The question is which strain along [110] under uniaxial stress brings the band gap of PbTe (rock salt) to 0.73 eV, within 0.01 eV. Calculations with WC in SIESTA 5.4.2 answer it. The set of possible settings is limited to 0, +0.75, +1.5 and +2.25 %.

The first run, at +0.75 %, gives 0.68 eV.

The result lies below the target. With one point, the trend is unknown. The next run, at 0 %, gives 0.74 eV.

This is within the tolerance. The search ends.

For an exact 0.73 eV, interpolation between runs suggests about +0.125 %.